Question: at what biaxial strain in the (001) plane does the density of InAs (zinc blende) reach 5.78 g/cm³, within 0.01 g/cm³? I answered this with GFN1-xTB calculations in tblite 0.8.0. The setting can only take the values -4.5, -3, -1.5 and 0 %.

The initial calculation at 0 % gives 5.59 g/cm³. The last value is too low, and stretching a crystal usually lowers its density. The next setting is therefore -1.5 %, with a result of 5.65 g/cm³.

A straight-line estimate through the last two runs gives about -4.7 %. Running the nearest setting, -4.5 %, yields 5.78 g/cm³. That is close enough to 5.78 g/cm³ to be within the tolerance, so no further runs are needed.

Below is the complete record of runs, in chronological order.

| strain (%) | density (g/cm³) |
|---|---|
| 0 | 5.59 |
| -1.5 | 5.65 |
| -4.5 | 5.78 |